The formation energy of crystals of space group Cmmm compared with a target value

Which of 10 crystals of space group Cmmm has a formation energy of −0.83 eV/atom, within 0.09 eV/atom? The formation energy is calculated for one candidate at a time, with LDA in SIESTA.

The volume per atom of each candidate, known from earlier calculations, is listed in the following table.

| candidate | volume per atom (Å³) |
|---|---|
| TaW | 16.11 |
| SbPO4 | 10.83 |
| Al4NiIr2Ru | 12.64 |
| NbWO4 | 11.12 |
| HfSnO4 | 12.16 |
| HfW2N | 14.05 |
| HfSiO4 | 9.89 |
| NbPO4 | 9.30 |
| Al4CoNiIr2 | 12.18 |
| HfGeO4 | 10.81 |

The choice was guided by earlier results for crystals of space group Cmmm, in which the formation energy is mostly higher where the volume per atom is larger.

The calculation for the first candidate, NbWO4, yields −2.66 eV/atom.

Since the value is too low, a candidate with a larger volume per atom is chosen. HfW2N (14.05 Å³) gives −0.64 eV/atom.

A crystal with a smaller volume per atom is required, as the last value is too high. Al4CoNiIr2, whose volume per atom is 12.18 Å³, yields −0.82 eV/atom.

The target of −0.83 eV/atom is matched within the tolerance by this crystal, and the search was closed after three runs.